For Si (diamond), the share of Si replaced by C is sought at which the lattice parameter a comes to 4.198 Å, with a tolerance of 0.090 Å. The runs are PBEsol calculations performed in GPAW. Within the present scheme, calculations are possible exclusively at 0, 37.5, 62.5, 87.5 and 100 %.

At 87.5 %, the first calculation yields 3.790 Å.

This is too low, and a single run does not show in which direction to move. A second run is therefore made at 100 %, giving 3.551 Å.

From a linear estimate based on the last two runs, the target lies at about 66 %. The next run is therefore made at 62.5 %, the nearest available setting, and gives 4.183 Å.

This value meets the target of 4.198 Å within the tolerance, and no further run is needed.

For reference, the runs described above are tabulated below in the sequence in which they were carried out.

| share replaced (%) | a (Å) |
|---|---|
| 87.5 | 3.790 |
| 100 | 3.551 |
| 62.5 | 4.183 |